MgZnO2 (R3m): finding the share of Mg replaced by Cd that gives the wanted band gap

To find the share of Mg replaced by Cd at which the band gap of MgZnO2 (R3m) comes to 1.7 eV (within 0.1 eV), I ran r2SCAN+D3(BJ)-ATM calculations in the unnamed code. Settings other than 0, 33.3, 66.7 and 100 % could not be run, so only those values are covered.

The first run, at 100 %, gives 0.4 eV. With the first run at the end of the range already too low, the search could only move one way. Running 33.3 % gave 1.6 eV. With that, the target is met within tolerance and no further runs are needed.